Calculations with PET-MAD-S 1.6 in UPET are used to find which of 14 crystals of space group R3m reaches a mean nearest-neighbour distance of 2.6084 Å, within 0.0400 Å. We go through the candidates one by one. Each candidate comes with a known mean atomic mass, as listed here.

```
candidate     mean atomic mass (u)
AlInP2                        50.9
ZnSiSbP                       61.5
Si6Ge7Sn                      56.8
Cs2GaTlBr3F3                  83.7
B5SbAsP3                      34.4
MgPbTeSe                     109.5
CdPb3Te2Se2                  143.4
ZnCdSeS                       72.2
Y2Hf3PC4                      79.2
Zn3AlInO6                     39.4
Al5AsP4                       33.4
Ga7Sb2As4P                    75.9
Zr4SeS7                       55.7
Al2Ga3Sb3As2                  77.8
```

Earlier results for crystals of space group R3m show that those with a higher mean atomic mass mostly have a larger mean nearest-neighbour distance. We use this to guide the choice. We start the search with Ga7Sb2As4P and obtain 2.4606 Å. The result falls short of the target. So we look for a higher mean atomic mass and take Cs2GaTlBr3F3, with 83.7 u. Its result is 2.6346 Å. We are now within the tolerance, so this is the crystal the search was meant to find.